**Longitudinal speed of sound of AlSb (zinc blende) as a function of share of Sb replaced by P**

At which share of Sb replaced by P does the longitudinal speed of sound of AlSb (zinc blende) reach 6.562 km/s, within 0.200 km/s? We answer this with PBE calculations in VASP 6.6.1. Calculations are available only at 0, 25, 50, 75 and 100 %.

We begin at 100 % and obtain 7.952 km/s. The first run, at an extreme setting, gave a value too high, so only settings on one side remain. 50 % is next and gives 5.714 km/s. Linear estimation puts the target at about 69 %. The nearest setting available is 75 %, giving 6.578 km/s. With this result within tolerance, the search for 6.562 km/s ends.